**Selecting from crystals with the rock-salt structure that contain nitrogen by Young's modulus**

The task is to find a crystal with a Young's modulus of 314.2 GPa, within 1.0 GPa, among 8 crystals with the rock-salt structure that contain nitrogen. The Young's modulus of each candidate is computed separately with PET-OMat-S in UPET 0.3.1.

Earlier calculations give the following values of mean nearest-neighbour distance for the candidates.

\begin{tabular}{lr}
\hline
candidate & mean nearest-neighbour distance (Å) \\
\hline
LuN & 2.377 \\
AlN & 2.034 \\
ZrN & 2.298 \\
TbN & 2.472 \\
GaN & 2.138 \\
CrN & 2.064 \\
HfN & 2.267 \\
TmN & 2.406 \\
\hline
\end{tabular}

Earlier results for crystals with the rock-salt structure that contain nitrogen show that those with a larger mean nearest-neighbour distance mostly have a lower Young's modulus. This guides the choice of the next candidate.

1. The first run concerns GaN and gives 325.1 GPa.
2. The value exceeds the target, so the choice moves to a larger mean nearest-neighbour distance. HfN (2.267 Å) gives 344.3 GPa.
3. This departs from the rule of thumb, since the result for HfN moved away from the target. The mean nearest-neighbour distance is not all that counts. The search continues. A larger mean nearest-neighbour distance is sought in the next candidate because the last result lies above the target. This leads to LuN, with 2.377 Å, which gives 314.8 GPa.

Since this agrees with the target 314.2 GPa, the crystal sought has been found.